Problem: at which biaxial strain in the (0001) plane does the in-plane stress of K4HgCS (R3m) reach −0.688 GPa, to within 0.100 GPa? This is answered by calculations with PBEsol in GPAW. Only -2, -1, +1 and +2 % may be used as settings for the runs.

Starting at −1 %, the calculation gives −0.448 GPa. At present the value is too high. It is known that more stretching needs more tensile stress, so the search moves to −2 %. This gives −0.939 GPa. So no available setting reaches −0.688 GPa within the tolerance: −2 % and −1 % are neighbours whose results lie on either side of it. We settle on −1 %, the closer of the two, with −0.448 GPa. By linear interpolation the target corresponds to about −1.5 %.